## Search among films with (111) faces for a crystal with a given ionisation energy

Using GPAW with r2SCAN, I determine which of 10 films with (111) faces has an ionisation energy of 3.66 eV, to within 0.20 eV, by calculating one candidate after another.

Earlier calculations give the following mean nearest-neighbour distance for the candidates.

\begin{tabular}{lrrr}
\hline
candidate & crystal structure & film & mean nearest-neighbour distance (Å) \\
\hline
Na2S(111) & antifluorite & 7.5 Å & 2.803 \\
CaF2(111) & – & 9 Å, F at the surface & 2.359 \\
K2S(111) & antifluorite & 4.2 Å & 3.200 \\
K2Te(111) & antifluorite & 4.8 Å & 3.522 \\
Ba2Si(111) & antifluorite & 9.3 Å & 3.474 \\
Cs2TeCl6(111) & Fm-3m & 18.1 Å & 2.801 \\
Ca3Cl2F4(111) & – & 9 Å, Cl at the surface & 2.436 \\
Cu2O(111) & Pn-3m & 9.8 Å & 1.844 \\
Mg2Si(111) & antifluorite & 7.3 Å & 2.706 \\
Mg2Ge(111) & antifluorite & 7.4 Å & 2.723 \\
\hline
\end{tabular}

Guide for the search: among films with (111) faces, earlier results show that a larger mean nearest-neighbour distance mostly comes with a lower ionisation energy. My first calculation is for Mg2Ge(111). It gives 3.42 eV. The last value is too low. I continue with Ca3Cl2F4(111), whose mean nearest-neighbour distance of 2.436 Å is smaller, and get 8.96 eV. I estimate with a straight line through the last two results that the target lies at a mean nearest-neighbour distance of about 2.711 Å. The nearest remaining candidate, Mg2Si(111) (2.706 Å), gives 3.46 eV. The result is close enough to 3.66 eV, so this crystal is my answer.